## Finding the biaxial strain in the (100) plane at which LiInO2 (I4_1/amd) reaches a target minimum direct gap

The biaxial strain in the (100) plane is sought at which the minimum direct gap of LiInO2 (I4_1/amd) reaches 4.19 eV, within 0.01 eV. This is answered by calculations with mBJ in VASP. Before these calculations, the structures had been relaxed with PBEsol. Runs are possible only at 0, +1.2, +2.4 and +3.6 %.

At 0 %, a first value of 4.37 eV is obtained. Too high a value was returned by the first run. That run had been made at an extreme setting. For this reason the remaining candidates all lie on one side, and +1.2 % is taken next. The result is 4.32 eV. By a linear estimate, about +4.3 % is needed. This is rounded to +3.6 %. There, 4.19 eV is obtained. The tolerance is met, so no further runs are needed.